Here the task is to find the biaxial strain in the (100) plane that brings the density of RuPbO4 (P-42_1m) to 8.143 g/cm³, with a tolerance of 0.010 g/cm³. The runs are done with MACE-MPA-0 in MACE 0.3.16. The runs I have available cover -3, -2, -1 and 0 % and nothing in between.

I begin at -1 %, which gives 8.005 g/cm³. The current result is too low. I use the fact that stretching a crystal usually lowers its density, so -3 % is the natural next step. It gives 8.136 g/cm³. That is within the tolerance, so I stop here.